This section finds the pressure at which N (Immm) has a band gap of 6.62 eV, within 0.05 eV. The runs use rev-vdW-DF2 in Quantum ESPRESSO. Values can be obtained at 0, 1.5, 3 and 6 GPa, but not in between.

The first run, at 0 GPa, gives 7.01 eV. Too high a result at the end of the range leaves only one direction open. The first run gave such a result. The next run therefore uses 3 GPa. It yields 6.34 eV.

By a linear estimate from the last two runs, the target lies at about 1.7 GPa. The next run is at 1.5 GPa, the closest setting. It gives 6.61 eV. This meets the target of 6.62 eV within the tolerance. The search is complete.